To find out which pressure gives Fe2Si (P6_3/mmc) a volume per atom of 10.69 Å³, within 0.01 Å³, we carry out a series of PBEsol calculations in GPAW 26.7.0. Calculations are available only at the following settings: 0, 1.5, 3 and 6 GPa.

A first calculation at 0 GPa yields 10.98 Å³. With the result too high, we can rely on a simple physical fact: pressure lowers the volume per atom. The setting that this suggests next is 3 GPa, and it gives 10.83 Å³. From a linear estimate based on the last two runs, the target should be reached near 5.8 GPa. The closest setting we can use is 6 GPa, and it yields 10.69 Å³. Since this agrees with 10.69 Å³ within the tolerance, the search is complete after three runs.

For reference, all of the runs discussed so far are collected in the following table in the order in which they were made.

| pressure (GPa) | volume per atom (Å³) |
|---|---|
| 0 | 10.98 |
| 3 | 10.83 |
| 6 | 10.69 |